Target: a mean nearest-neighbour distance of 2.578 Å ± 0.001 Å for W2TeSe3 (single layer). Setting varied: biaxial strain in its plane. Method: PBE, run in GPAW 26.7.0. The accessible settings are limited to 0, +0.8, +1.6 and +3.2 %.

A first run at +3.2 % yields 2.597 Å. +1.6 % is chosen next, because the value is too high and stretching a crystal usually moves its atoms apart. It gives 2.587 Å. By a straight line through the last two points, the target lies at about +0.16 %. 0 % is nearest and gives 2.577 Å. The target 2.578 Å is met within the tolerance, and the search ends.